Setting the Fermi velocity of TaNbN2 (P-6m2): a search over pressure

Target: a Fermi velocity of 4.778 ×10⁵ m/s for TaNbN2 (P-6m2), within 0.010 ×10⁵ m/s. Variable: pressure. Method: LDA in Quantum ESPRESSO. Before these calculations, all structures had been relaxed with PBEsol. The available settings are limited to 0, 3, 6 and 12 GPa.

The first run, at 12 GPa, gives 4.903 ×10⁵ m/s.

Run one sat at the edge of the available settings and came out too high. With one side left to search, 6 GPa is next. Result: 4.780 ×10⁵ m/s. This is within tolerance. The search ends.